# Screening crystals that contain titanium for a specified elastic constant C11

The search covers 8 crystals that contain titanium, of which one with an elastic constant C11 of 202 GPa, to within 10 GPa, is required. Each candidate is calculated individually with r2SCAN in the unnamed plane-wave code.

Earlier calculations provide the formation energy for every candidate, as given in the following table.

| candidate | formation energy (eV/atom) |
|---|---|
| Ti2NbCN2 (I4/mmm) | -1.483 |
| TiInO3 (cubic perovskite) | -2.277 |
| TiGa2Ag (P-6m2) | -0.196 |
| TiMoC2 (P4/mmm) | -0.554 |
| Ti3Co4Rh (R-3m) | -0.289 |
| TiAlCu (half-Heusler) | -0.230 |
| TiAlIr (I4mm) | -0.803 |
| TiAl2Pt (P3m1) | -0.454 |

Earlier results for crystals that contain titanium show that those with a higher formation energy mostly have a lower elastic constant C11, and this guides the choice of candidates.

1. TiAlIr is calculated first and gives 327 GPa.
2. To lower the result, the search moves to a higher formation energy, selecting TiAlCu (-0.230 eV/atom). The value obtained is 199 GPa.

This identifies the crystal sought, and the search concludes after two runs.